Search over biaxial strain in the (001) plane for a chosen strain normal to the plane of SiGe5N8 (Pm)

The target is a strain normal to the plane of 1.13 % for SiGe5N8 (Pm), with a tolerance of 0.10 %. The setting varied is the biaxial strain in the (001) plane. Each run uses r2SCAN in VASP. Calculations are available only at -1.5, -0.75, +0.75 and +1.5 %.

The search starts at +0.75 %. The result is -0.60 %. A result that is too low calls for a change of setting. The change is chosen because a crystal that is stretched in a plane usually gets thinner across it. -0.75 % is taken next. It yields 0.57 %. A linear estimate gives about -1.47 %. The run is made at -1.5 %, as close as the settings allow. The result is 1.16 %. This is within the tolerance. The search ends here.

For reference, the following table gives every run in the order in which it was made.

| strain (%) | normal strain (%) |
|---|---|
| 0.75 | -0.60 |
| -0.75 | 0.57 |
| -1.5 | 1.16 |